Searching crystals of three elements for a target volume per atom

We look for a crystal with a volume per atom of 22.894 Å³, allowing 0.500 Å³, among 10 crystals of three elements. One candidate at a time is calculated with MACE-MPA-0 in MACE 0.3.16. The following table gives the known mean atomic mass of every candidate.

```
candidate  structure  mean atomic mass (u)
LaCuAg         P-6m2                   103
TiSi6C7          R3m                    21
Nb3Co7Mo3        R3m                    75
Ta2CN          P-6m2                    97
Cu4SnAs10        R3m                    75
CsAsO2      P6_3/mmc                    60
Lu2BiAs       P4/nmm                   158
TlGeN2      P6_3/mmc                    76
Zr3VN4          Cmmm                    48
Al2NiPt         P2_1                    77
```

For crystals of three elements, previous results suggest a simple guide: where the mean atomic mass is higher, the volume per atom is mostly larger as well. The candidates are picked with this in mind.

For Lu2BiAs, the first candidate, the calculated volume per atom is 29.762 Å³. Since the result lies above the target, we turn to a crystal with a lower mean atomic mass. This is LaCuAg, at 103 u, and it gives 23.210 Å³. This crystal meets the target of 22.894 Å³, and the search stops after two runs.